The question is this. At what biaxial strain in the (110) plane does the density of Zn4CdS5 (I-4m2) reach 4.11 g/cm³, within 0.01 g/cm³? We answer it with PBE calculations in VASP 6.6.1. Calculations can be run at 0, +1, +2 and +3 %, and at no other setting.

To begin, we take 0 %. This yields 4.17 g/cm³. So far the value is too high. Since stretching a crystal usually lowers its density, the search moves to +2 %. The result is 4.11 g/cm³. That lies within the tolerance. The search is complete after two runs.